Search over biaxial strain in the (001) plane for a set mean nearest-neighbour distance in ZnCd3Te4 (Cm)

Calculations with r2SCAN, run in VASP 6.6.1, are used to find the biaxial strain in the (001) plane at which ZnCd3Te4 (Cm) has a mean nearest-neighbour distance of 2.7699 Å to within 0.0020 Å. No settings other than -3, -1.5, 0, +1.5 and +3 % are available for calculation.

First run: 2.7458 Å at 0 %. With the result too low and given that stretching a crystal usually moves its atoms apart, the search moves to +1.5 %: 2.7580 Å. Drawing a straight line through the last two results gives about +3.0 %, so the next run is at +3 %, the nearest setting. It gives 2.7695 Å. That meets the target of 2.7699 Å within the tolerance, and the search stops after three runs.

Table of runs, in order of execution:

| strain (%) | mean nearest-neighbour distance (Å) |
|---|---|
| 0 | 2.7458 |
| 1.5 | 2.7580 |
| 3 | 2.7695 |